Tuning the mean nearest-neighbour distance of ZnAgPt2 (Pmmm) by biaxial strain in the (100) plane

We want to find the biaxial strain in the (100) plane at which ZnAgPt2 (Pmmm) has a mean nearest-neighbour distance of 2.724 Å, to within 0.002 Å. The calculations are done with PBEsol in VASP. For this question, only the settings -2, -1, 0, +1 and +2 % are open to us in the runs.

Run 1 is made at 0 %. Result: 2.708 Å. Known from physics: stretching a crystal usually moves its atoms apart. With the current value too low, the search moves to +1 % and obtains 2.719 Å.

The direction was right, but the step was too short. The next run is at +2 %, further on. It gives 2.724 Å. With this, the target of 2.724 Å is met within the tolerance, and the search stops.